I search for the share of K replaced by Na that brings the mean nearest-neighbour distance of K2TeO3 (P-3) to 2.1455 Å ± 0.0050 Å, calculating with SCAN in VASP. The settings I can compute are limited to 0, 25, 75 and 100 %.

Starting at 75 %, I get 2.0900 Å. That is too low, and one run does not show which way to go, so I try 25 %. It gives 2.1432 Å. The value is close enough to 2.1455 Å, so I end the search after two runs.